Exercise: screening crystals that contain boron by density

Calculations with PBEsol in VASP 6.6.1, one candidate at a time, are used to find which of 14 crystals that contain boron has a density of 5.67 g/cm³, within 0.30 g/cm³. The mean atomic mass is already known for every candidate, as listed below.

```
candidate      structure  mean atomic mass (u)
B3BiSbAs            P3m1                  73.0
Pt2BC2            I4/mmm                  85.0
InBPN             Pmc2_1                  42.7
MnMoB2             I-4m2                  43.1
KBe2BCl2O3           R32                  20.8
Al6Ga4InBSb12         Cm                  84.5
Al3BP3N             Amm2                  24.8
Pb3BPO3         P6_3/mmc                  88.9
B6AsN5                Cm                  17.5
HfTiBC                Pc                  62.3
In2B2AsP3            R3m                  52.4
Sc2AlBN4          P4/mmm                  23.0
InB5As6               Pm                  51.5
Ga5BSb5As           Pmm2                  86.9
```

Earlier calculations on crystals that contain boron show that the density mostly increases with the mean atomic mass. This rule, which we apply only to crystals that contain boron, guides the choice.

A calculation for Pt2BC2 comes first and yields 13.67 g/cm³.

Too high. We therefore choose B6AsN5, whose mean atomic mass is lower (17.5 u), and find 4.12 g/cm³.

A straight line through the last two results puts the target at a mean atomic mass of about 28.5 u. Of the remaining crystals, Al3BP3N comes nearest (24.8 u), and it gives 2.68 g/cm³.

For Al3BP3N the result moved the wrong way. The mean atomic mass is a useful guide but not a complete one, so we continue. We are below the target, so we move to InB5As6, with a higher mean atomic mass of 51.5 u. Its result is 5.46 g/cm³.

The result fits the target of 5.67 g/cm³, so this is the crystal we wanted. In all, the search took four runs.